We search 11 crystals that contain bismuth for an effective hole mass of 1.20 mₑ, allowing 0.04 mₑ. The candidates are calculated one after another with PBEsol, using GPAW.

From earlier calculations we know the band gap of each candidate. These values are collected below.

| candidate | structure | band gap (eV) |
|---|---|---|
| CsKAgBiI6 | F-43m | 0.581 |
| Bi4Te3S3 | Cm | 0.471 |
| NaLaMg4Bi4 | P2/m | 0.481 |
| GaBiS3 | P2_1/m | 1.192 |
| NaTi2BiO6 | P4mm | 2.339 |
| Cs2CuBiF6 | Fm-3m | 1.108 |
| AgBi2S3Br | P2_1/m | 0.580 |
| NaBiPI | R3m | 1.030 |
| Cs2CuBiCl6 | Fm-3m | 0.843 |
| Ca4Bi2O | I4/mmm | 0.757 |
| AuBiO3 | Ama2 | 0.821 |

Among crystals that contain bismuth, a larger band gap mostly goes with a larger effective hole mass, according to earlier results. We use this to choose the next candidate.

The search starts with AuBiO3, which gives 0.90 mₑ. Too low. A larger band gap should help, so the next candidate is Cs2CuBiF6, with a band gap of 1.108 eV. It gives 1.19 mₑ. Since this result lies within the tolerance, this crystal is the one sought.